The question is at which biaxial strain in its plane the maximum zone-centre phonon frequency without LO shift of HfSeS (single layer) reaches 290 cm⁻¹, within 1 cm⁻¹. Calculations with PBE in CP2K 2026.2 answer it. Only the settings 0, +0.75, +1.5 and +2.25 % are available for runs.

A first run at 0 % gives 307 cm⁻¹.

Step one took the extreme setting. The value came out too high. This leaves settings on a single side. +1.5 % is chosen next. The result is 294 cm⁻¹.

Drawing a straight line through the last two runs puts the target at about +1.96 %. The run is made at +2.25 %, as close as possible. It gives 290 cm⁻¹.

The target of 290 cm⁻¹ is met within the tolerance. The search stops here.